The task is to find which of 9 films with (11-20) faces has an ionisation energy of 4.741 eV, to within 0.050 eV. The ionisation energy is calculated for one candidate at a time with LDA in VASP 6.6.1. For each candidate, the band gap from previous calculations is tabulated below.

\begin{tabular}{lrrr}
\hline
candidate & crystal structure & film & band gap (eV) \\
\hline
HgZnTe2(11-20) & R3m & 6.6 Å & 1.1 \\
Al2InBSb4(11-20) & R3m & 10.5 Å & 0.3 \\
CdHgAsI(11-20) & R3m & 8.9 Å & 1.1 \\
ZnCdSe2(11-20) & P3m1 & 6.1 Å & 1.9 \\
SrHfN2(11-20) & R-3m & 4.9 Å & 0.2 \\
Hg2AsI(11-20) & R3m & 4.5 Å & 2.0 \\
AlGaPN(11-20) & P3m1 & 8.6 Å & 1.2 \\
Cd2TeSe(11-20) & P3m1 & 6.6 Å & 1.7 \\
Si2Ge3Sn(11-20) & P3m1 & 8.0 Å, H-capped & 1.1 \\
\hline
\end{tabular}

Earlier results for films with (11-20) faces show that those with a larger band gap mostly have a higher ionisation energy. This guides the choice of candidates.

We began with AlGaPN(11-20), which gives 5.108 eV. The value exceeds the target. We therefore moved to HgZnTe2(11-20), whose band gap is smaller at 1.1 eV, and obtained 5.218 eV. The result for HgZnTe2(11-20) moved away from the target, contrary to the rule of thumb, so the band gap is not the only factor at work. Being too high, this points towards a smaller band gap. The candidate Al2InBSb4(11-20), with a band gap of 0.3 eV, gives 4.746 eV. That identifies the crystal sought. The search is complete after three runs.